The search is for a crystal among 12 crystals that contain scandium whose formation energy is −1.41 eV/atom within 0.10 eV/atom. Calculations with PBEsol in Quantum ESPRESSO 7.5 are done for one candidate at a time. Values of mean nearest-neighbour distance known from earlier calculations are listed below for each candidate:

```
candidate   structure  mean nearest-neighbour distance (Å)
YScGaN3          I4mm                               2.1276
ScTaO4           Cmmm                               1.9952
ScTaO4           P2_1                               2.0115
Sc2GaN3         P-6m2                               2.0780
Y2ScAu3O6        C2/m                               2.0661
ScAl3O6            R3                               1.8877
La3YSc4O12      Im-3m                               2.1704
Sc3Au2Pt        P-3m1                               2.8588
YSc2Ga2N5        R-3m                               2.2075
Sc3In5N8         Cmm2                               2.1175
ScH2F          P4/mmm                               1.9515
ScInCu2       Heusler                               2.7315
```

The choice was guided by a trend seen in earlier results for crystals that contain scandium: a larger mean nearest-neighbour distance mostly comes with a higher formation energy. For Sc3In5N8, taken as the first candidate, −0.67 eV/atom is obtained. This is too high, so a crystal with a smaller mean nearest-neighbour distance is taken next: ScH2F, with a mean nearest-neighbour distance of 1.9515 Å. It gives −1.45 eV/atom. This crystal meets the tolerance and is the one that was looked for.